The aim here is to find at which biaxial strain in the (0001) plane the volume per atom of Zn3HgTe2S2 (P3m1) comes to 24.789 Å³, within 0.020 Å³. I answer this with Stillinger-Weber calculations in LAMMPS. Calculations can be carried out only at the following settings: -1.5, -1, -0.5 and 0 %.

I started the search at 0 %, which gave 25.135 Å³. It is known that stretching a crystal usually gives it more volume. As my value so far was too high, I moved to -0.5 %, where the calculation gave 25.017 Å³.

From a linear estimate through the last two points, the target should lie at roughly -1.47 %. I chose -1.5 % as the nearest available setting, which gave 24.799 Å³. This is close enough to 24.789 Å³ to fall within the tolerance, so no further runs were needed.